This memo sets out a search for the biaxial strain in its plane giving ZrHfSe2S2 (single layer) a band gap of 0.64 eV within 0.02 eV, using WC calculations in PySCF. Structural relaxation was carried out separately, with PBE, prior to these calculations. Calculations can only be run at the following settings: -1, 0, +1 and +2 %.

A first calculation at 0 % yields 0.51 eV.
This is too low, and a single run does not show which way to go, so a second run was made at +2 %. It gives 0.73 eV.
The last two runs, joined by a straight line, point to about +1.2 %. The run at +1 %, the nearest available, gives 0.63 eV.
The result is within tolerance of the target of 0.64 eV, and the search closes here.

All calculations referred to above are set out below in the order performed.

| strain (%) | band gap (eV) |
|---|---|
| 0 | 0.51 |
| 2 | 0.73 |
| 1 | 0.63 |